Among 13 crystals that contain scandium, we seek one whose density equals 8.40 g/cm³ within 0.20 g/cm³. The density is computed with PET-OMAD-S in UPET 0.3.1, for a single candidate per run.

The following table gives the known mean atomic mass of the candidates.

| candidate | structure | mean atomic mass (u) |
|---|---|---|
| ScAlGaN3 | I4mm | 31 |
| YSc2AlN4 | I4/mmm | 33 |
| Sc2Zn2CdPt | Amm2 | 88 |
| ScRu | CsCl type | 73 |
| ScAl6GaN8 | P1 | 24 |
| LuScBiSb | R3m | 138 |
| ScZnInC2 | P-4m2 | 50 |
| Sc4AlInBN7 | Cm | 31 |
| Sc2Al | P6_3/mmc | 39 |
| LaSc6GaN8 | C2/m | 37 |
| ScNbGe2Te8 | Cm | 109 |
| Y2ScAlO6 | P4/mmm | 35 |
| Sc3GaInN5 | Imm2 | 39 |

Among crystals that contain scandium, a higher mean atomic mass mostly goes with a higher density, as earlier results show. We use this to choose which candidate to calculate. Run 1: ScNbGe2Te8, which gives 6.55 g/cm³. That is too low, so a crystal with a higher mean atomic mass is next: LuScBiSb, with a mean atomic mass of 138 u. It gives 8.50 g/cm³. That meets the target of 8.40 g/cm³, so the search stops with this crystal.